**Screening crystals of space group R-3m that contain lead by mean nearest-neighbour distance**

Which of 11 crystals of space group R-3m that contain lead has a mean nearest-neighbour distance of 2.62 Å, within 0.02 Å? I calculate the mean nearest-neighbour distance with PBE in VASP, one candidate at a time. The mean atomic mass of each candidate is already known and is listed below.

```
candidate   mean atomic mass (u)
SnPb                         163
Pb2TeO                       139
Pb2TeSe                      155
SnPb6S7                      113
InFe2Co4Pb                    84
SrPbF4                        62
Ca4Cu2PbBi                    88
CdPbS2                        96
Al4Pb                         63
Si3Pb3N8                      58
Mn2CdFe4Pb                    82
```

Earlier results for crystals of space group R-3m that contain lead show that those with a higher mean atomic mass mostly have a larger mean nearest-neighbour distance. I use this to guide my choice.

First I calculate Pb2TeO, which gives 2.85 Å.

Too high, so the next candidate should have a lower mean atomic mass. I pick SnPb6S7, with 113 u, which gives 2.99 Å.

The rule of thumb fails for SnPb6S7: its result lies further from the target. So the mean atomic mass is only part of the picture, and I keep searching. Since the value is too high, I choose a crystal with a lower mean atomic mass, namely Mn2CdFe4Pb at 82 u. Its result is 2.63 Å.

That matches the target of 2.62 Å, and I stop after three runs.